## Which strain along [0001] under uniaxial stress gives SnTeS (P3m1) the wanted volume per atom

The aim is to find the strain along [0001] under uniaxial stress at which SnTeS (P3m1) has a volume per atom of 26.6 Å³, to within 0.1 Å³. Calculations use PBE+D3(BJ) in VASP. Calculations can be done at 0, +1, +2 and +3 % only, which sets the resolution of the answer.

A first run at 0 % yields 26.1 Å³. Setting +2 % is tried next and gives 26.4 Å³. The choice follows from the last result being too low, since stretching a crystal usually gives it more volume.

A straight line through the last two runs reaches the target at about +3.3 %. The nearest available setting is +3 %, which gives 26.6 Å³. This is within the tolerance, so the search stops here.